This search goes through 11 crystals that contain cadmium looking for a minimum direct gap of 5.0 eV within 0.1 eV. The minimum direct gap of each candidate comes from a separate HSE06 calculation in VASP. The geometries going into these calculations come from a prior relaxation with PBEsol. To guide the choice, here is the known mean atomic mass of each candidate.

| candidate | mean atomic mass (u) |
|---|---|
| Cd4HgSe2S3 (R3m) | 90 |
| Cd3P2 (P4_2/nmc) | 80 |
| MgCdTe2 (P3m1) | 98 |
| ZnCdW2O8 (P2) | 56 |
| ZnCdTeSe (P3m1) | 96 |
| Cd3PbSeS3 (P3m1) | 90 |
| CdS (zinc blende) | 72 |
| CdCu2SiTe4 (I-42m) | 97 |
| CdSeO3 (Pnma) | 48 |
| MgCd2Se2S (Cmc2_1) | 73 |
| MgCd3Te4 (P-43m) | 109 |

For crystals that contain cadmium, earlier calculations suggest that as mean atomic mass rises, minimum direct gap tends to fall. The choice of the next candidate follows this trend. Our first calculation is for CdS, with a result of 2.2 eV. We need to go up, so we try CdSeO3, whose mean atomic mass of 48 u is lower. The calculation gives 4.9 eV. That matches 5.0 eV within the tolerance, so this crystal is the one, found after two runs.